Data on Al3InO6 (R3): formation energy versus share of Al replaced by Ga

This section follows a search for the share of Al replaced by Ga that brings the formation energy of Al3InO6 (R3) to −1.754 eV/atom, with a tolerance of 0.040 eV/atom, based on SevenNet-l3i5 runs in SevenNet 0.13.0. Runs are available at 0, 33.3, 66.7 and 100 % and at no other settings, which means the setting in question can only be one of these.

At 0 %, the first value obtained is −2.596 eV/atom. The first run sat at one end of the available settings, and its value came out too low. That left settings on one side only, so the search moved to 33.3 %, which gave −2.298 eV/atom. A straight line through the last two runs reaches the target at about 94 %, so the nearest available setting, 100 %, is taken next and gives −1.733 eV/atom. This lies within the tolerance, so the search ends here after three runs.